Matching a required band gap within crystals of three elements

This section searches 11 crystals of three elements for a band gap of 1.148 eV ± 0.070 eV. Calculations use PBE0 in PySCF 2.15.1, one candidate at a time. Crystal structures were relaxed with r2SCAN before these calculations.

Each candidate is listed with its known mean atomic mass.

| candidate | structure | mean atomic mass (u) |
|---|---|---|
| TiCoSb | half-Heusler | 76 |
| AlInP2 | Pmn2_1 | 51 |
| CsInSe | Cmcm | 109 |
| AlIn3P4 | P-43m | 62 |
| SnPb3S4 | Pmm2 | 109 |
| LaAuPb | P6_3mc | 181 |
| Al2SbAs | R3m | 63 |
| SnPb3Se4 | Pmm2 | 132 |
| PbTiO3 | cubic perovskite | 61 |
| VFeBi | half-Heusler | 105 |
| RbAgSe | half-Heusler | 91 |

Trend used for selection, valid for crystals of three elements: a higher mean atomic mass usually goes with a smaller band gap, according to earlier results.

1. The search starts with LaAuPb, which gives 0.000 eV.
2. Since the value is below the target, CsInSe is chosen for its lower mean atomic mass (109 u). Result: 1.103 eV.

Search complete: this crystal meets 1.148 eV.